# Determination of the biaxial strain in the (001) plane that yields a prescribed strain normal to the plane in GaSb (zinc blende)

The biaxial strain in the (001) plane at which the strain normal to the plane of GaSb (zinc blende) reaches 0.976 %, within 0.200 %, is sought here by calculations with HSE06 in VASP. The settings considered here are restricted to -2, -1, +1 and +2 %.

The search is begun at −2 %, where 1.667 % is found. It is known that a crystal that is stretched in a plane usually gets thinner across it. With the current value too high, the calculation was therefore repeated at +1 %, which yielded −0.833 %.

A linear estimate from the last two runs places the target near −1.2 %. The closest setting available is −1 %, and it yields 0.852 %. With this value, the target of 0.976 % is met within the tolerance, so the search was ended after three runs.